The question was which of 9 crystals that contain lithium has a bulk modulus of 13.56 GPa, within 3.00 GPa. The bulk modulus was calculated with MACE-MPA-0 in MACE, for one candidate at a time.

The table below gives the mean nearest-neighbour distance for each candidate, as obtained in earlier calculations.

| candidate | structure | mean nearest-neighbour distance (Å) |
|---|---|---|
| LiInSe | P4/mmm | 2.7051 |
| Li2Pd3SN8 | R-3m | 1.8890 |
| Li3ScMo2As2O14 | P-1 | 1.8191 |
| Li2AlAuAs2 | R3m | 2.5342 |
| BaLi5 | P6/mmm | 3.1501 |
| LiCuSi2 | Cmcm | 2.4620 |
| LiInO | P4/mmm | 2.1684 |
| Li2ZrWO6 | P4/m | 2.0525 |
| Li2CdSiO4 | Pmn2_1 | 1.8113 |

Among crystals that contain lithium, earlier results indicate that the bulk modulus is mostly lower where the mean nearest-neighbour distance is larger. This served as a guide in the search.

The search was started with LiInO, which gave 71.68 GPa. Too high a result was obtained, and the next candidate, BaLi5, was picked for its larger mean nearest-neighbour distance of 3.1501 Å. Its result is 11.59 GPa. With this value the target of 13.56 GPa is reached within the tolerance, and this crystal was taken as the answer after two runs.